At what biaxial strain in the (001) plane does the density of Cd5Hg2Te6Se (Imm2) come to 5.954 g/cm³, to within 0.005 g/cm³? I looked for it with PBE, run in the unnamed plane-wave code. At the moment the only settings I can compute are 0, +1, +2 and +3 %.

At +2 %, the first result is 5.983 g/cm³. The current value is too high. The relevant fact here is that stretching a crystal usually lowers its density. Following it, the next setting is +3 %. That run gives 5.951 g/cm³. That result meets the target within the tolerance. No further runs are needed.